Searching among crystals of space group P4/mmm for a chosen net spin moment per atom

The question here is which of 12 crystals of space group P4/mmm has a net spin moment per atom of 0.300 μB, within 0.070 μB. The net spin moment per atom is calculated with PBEsol in VASP 6.6.1, one candidate at a time. The following table gives the density of states near the Fermi level of the candidates, as found in earlier calculations.

```
candidate	DOS within 0.2 eV of the Fermi level (states/eV per atom)
FeCo	1.1
Co5Pd	1.1
Fe3Pd4Pt	0.8
TiNbPb2O6	0.2
Sr2AlFeO6	0.3
SmY	4.1
La2CoSiO6	0.2
MnNi3	1.3
Cr5AlSi4	1.0
Fe5Cu4Pt	0.8
Sr2MnAlO6	0.6
Fe2Ni2N	1.0
```

In earlier results for crystals of space group P4/mmm, the density of states near the Fermi level and the net spin moment per atom mostly rise together, those with a higher density of states near the Fermi level having a larger net spin moment per atom. We follow this trend in choosing.

1. Starting with SmY, we obtain 3.343 μB.
2. This is too high, so we turn to a crystal with a lower density of states near the Fermi level: Fe3Pd4Pt, with 0.8 states/eV per atom. It gives 1.352 μB.
3. Being above the target, this points to a lower density of states near the Fermi level, so we try TiNbPb2O6 at 0.2 states/eV per atom. It yields 0.011 μB.
4. A straight line through the last two results puts the target at a density of states near the Fermi level of about 0.3 states/eV per atom. Of the remaining candidates, Sr2AlFeO6 comes nearest with 0.3 states/eV per atom, and it gives 0.331 μB.

This is the crystal that was sought, so the search ends here.